### Screening of crystals that contain silicon for a target net spin moment per atom

A net spin moment per atom of 0.332 μB, to within 0.010 μB, is sought among 8 crystals that contain silicon. One candidate at a time is calculated with HSE06 in the unnamed plane-wave code.

The table below lists the candidates together with their mean nearest-neighbour distance, as obtained in earlier calculations.

| candidate | mean nearest-neighbour distance (Å) |
|---|---|
| TiCrSiC3 (P3m1) | 1.9317 |
| MnCu2SiS4 (Pmn2_1) | 2.2185 |
| Ni2Ru2SiGe (P4mm) | 2.3550 |
| V2Co4Si3Ge (Amm2) | 2.3092 |
| CoSi (CsCl type) | 2.3889 |
| MgMnCu4Si2S8 (Pm) | 2.2191 |
| Fe2PtSi (F-43m) | 2.5575 |
| MnCuAgSiTe4 (I-4) | 2.6049 |

For crystals that contain silicon, a larger net spin moment per atom has mostly been found together with a larger mean nearest-neighbour distance in earlier results, and candidates are chosen on this basis.

The search is begun with Fe2PtSi, for which 1.499 μB is obtained. The value exceeds the target. Next, TiCrSiC3 is chosen for its smaller mean nearest-neighbour distance (1.9317 Å), and 0.333 μB is obtained. This crystal is accordingly taken as the one that was looked for, and no further crystals are examined.